# Finding the pressure at which GaAs (wurtzite) reaches a target lattice parameter a

The question here is at which pressure the lattice parameter a of GaAs (wurtzite) reaches 3.9406 Å, within 0.0060 Å. Calculations with PBE in the unnamed plane-wave code are used to answer it. Only the settings 0, 1.5, 3, 4.5 and 6 GPa were available for the runs.

The first run, at 0 GPa, gives 4.0498 Å. It is known that pressure usually shortens the lattice parameters. With the present value too high, the next run therefore uses 3 GPa, which yields 3.9894 Å. The last two runs, joined by a straight line, place the target at about 5.4 GPa. At 6 GPa, the nearest setting to that, the result is 3.9395 Å. Here the tolerance is met, and the search stops after three runs in total.